# Which of the films with (10-10) faces has the wanted electron affinity

Below, 10 films with (10-10) faces are examined one at a time until one has an electron affinity within 0.050 eV of 3.744 eV. Each electron affinity is calculated with AM05 in SIESTA. The structures used here are not relaxed with the same method. They were relaxed earlier with PBEsol.

For each candidate, the band gap from earlier calculations is as follows.

| candidate | crystal structure | film | band gap (eV) |
|---|---|---|---|
| Ga3P2N(10-10) | – | 10 Å, N at the surface | 0.87 |
| CrF3(10-10) | R-3c | 7.1 Å | 0.28 |
| BeO(10-10) | wurtzite | 4.7 Å | 5.97 |
| GaP(10-10) | – | 10 Å, P at the surface | 1.39 |
| SiGe(10-10) | wurtzite | 16.9 Å, H-capped | 0.70 |
| AlSb(10-10) | wurtzite | 3.8 Å | 1.93 |
| Ga3AsP2(10-10) | – | 10 Å, As at the surface | 1.00 |
| In6SbAs3P2(10-10) | P31m | 19.3 Å | 0.68 |
| BP(10-10) | wurtzite | 11.0 Å | 0.49 |
| AlP(10-10) | wurtzite | 13.4 Å | 1.68 |

In earlier results for films with (10-10) faces, the electron affinity was mostly smaller when the band gap was larger. The next candidate is chosen with this in mind.

We start with BP(10-10). Its electron affinity is 4.329 eV. Since the result exceeds the target, the next choice is GaP(10-10), whose band gap of 1.39 eV is larger. It yields 3.720 eV. So this is the crystal that was looked for, and no further candidates need to be checked.